Which of 8 crystals of space group P-6m2 has a Debye temperature of 724.90 K, within 20.00 K? We calculated the Debye temperature for one candidate at a time with PBEsol in VASP. From earlier calculations, the candidates have the following mean nearest-neighbour distances:

| candidate | mean nearest-neighbour distance (Å) |
|---|---|
| SrScGeH | 2.435 |
| YMg | 3.303 |
| TiMo2CN2 | 2.148 |
| ZrTiN2 | 2.176 |
| Al2CuIr | 2.572 |
| Nb2Mo3N5 | 2.178 |
| BaAuAs | 2.882 |
| ZrWC2 | 2.233 |

Going by earlier results for crystals of space group P-6m2, candidates with a larger mean nearest-neighbour distance should mostly have a lower Debye temperature, so the choice is made on that basis.

We began with Al2CuIr, which gives 391.09 K. The result is below the target, so we moved to ZrTiN2, whose mean nearest-neighbour distance is smaller at 2.176 Å. It gives 721.10 K. This is the crystal sought, so the search ends here.